Calculations with r2SCAN+rVV10 in VASP were used to establish the biaxial strain in the (0001) plane at which GeSiC2 (P-6m2) attained a volume per atom of 14.952 Å³, with a tolerance of 0.030 Å³. The grid of settings comprised -0.75, 0, +0.75 and +1.5 % only.

Starting at +1.5 %, we obtained 15.562 Å³. The value obtained so far was too high. Since stretching a crystal usually gives it more volume, the next run used 0 %, which gave 15.155 Å³.

From the last two points, a linear estimate put the target at roughly -0.75 %. The closest setting, -0.75 %, was used next and gave 14.950 Å³. This agreed with the target of 14.952 Å³ within the tolerance, and no more runs were needed after three runs.